Which of 11 crystals of space group Fmmm has a Fermi velocity of 7.359 ×10⁵ m/s, within 0.100 ×10⁵ m/s? To find out, we calculate the Fermi velocity with PBE in CP2K, one candidate at a time. Earlier calculations already give the volume per atom of each candidate, as listed below.

\begin{tabular}{lr}
\hline
candidate & volume per atom (Å³) \\
\hline
GeSn & 24.72 \\
TaW2 & 16.61 \\
Nb2F & 16.31 \\
NbMo2 & 16.45 \\
TiW2 & 16.12 \\
W2Mo & 15.99 \\
TaMo2 & 16.45 \\
ReMo2 & 15.57 \\
Ta2F & 16.19 \\
ReW2 & 15.65 \\
TiMo2 & 16.01 \\
\hline
\end{tabular}

The choice is guided by a pattern seen earlier in crystals of space group Fmmm. Those whose volume per atom is larger mostly have a higher Fermi velocity.

Our first calculation, for ReW2, gives 6.719 ×10⁵ m/s.

That is too low, so the next pick has a larger volume per atom: TaW2, at 16.61 Å³. It gives 7.413 ×10⁵ m/s.

So this is the crystal we set out to find, and it took two runs to get there.